The aim was to find which of 11 crystals of space group P1 has a formation energy of -0.317 eV/atom, within 0.030 eV/atom. Candidates were calculated one after another using PET-OMAD-S+D3(BJ) in UPET 0.3.1.

The table below lists the volume per atom of each candidate, taken from earlier calculations.

```json
[
  {"candidate": "Al2In4B2Sb3As5", "volume per atom (Å³)": 23.94},
  {"candidate": "Al5In3As4P4", "volume per atom (Å³)": 22.74},
  {"candidate": "Mg5ZnAl4N8", "volume per atom (Å³)": 10.53},
  {"candidate": "AlGaInP3", "volume per atom (Å³)": 21.29},
  {"candidate": "Si3GeSe4S4", "volume per atom (Å³)": 22.10},
  {"candidate": "Al2GaInSb4", "volume per atom (Å³)": 29.23},
  {"candidate": "GaAg2BTeSe3", "volume per atom (Å³)": 21.50},
  {"candidate": "SiGe3Se4S4", "volume per atom (Å³)": 22.61},
  {"candidate": "Zn6AlGa2BN8", "volume per atom (Å³)": 12.93},
  {"candidate": "MgZnSi2S6", "volume per atom (Å³)": 20.14},
  {"candidate": "Al3InAs2P2", "volume per atom (Å³)": 22.16}
]
```

The search is guided by a trend seen in earlier results for crystals of space group P1. In these, a larger volume per atom is mostly accompanied by a higher formation energy. We started with Al3InAs2P2, which gave -0.351 eV/atom. The value was too low. The next candidate, Al5In3As4P4, has a larger volume per atom of 22.74 Å³, and it gave -0.311 eV/atom. It is therefore the crystal that was looked for. The search required two runs.